At what pressure does the lattice parameter a of Zr3Hf2O10 (R-3m) come to 3.581 Å, within 0.002 Å? This is settled by calculations with PBE in VASP. Calculations are available only at 0, 2.5, 5, 7.5 and 10 GPa.

At 0 GPa, the first run yields 3.606 Å. The result is too high, and because pressure usually shortens the lattice parameters, the search moves to 5 GPa, where the value is 3.582 Å. The result meets the target of 3.581 Å within the tolerance, so the search stops here.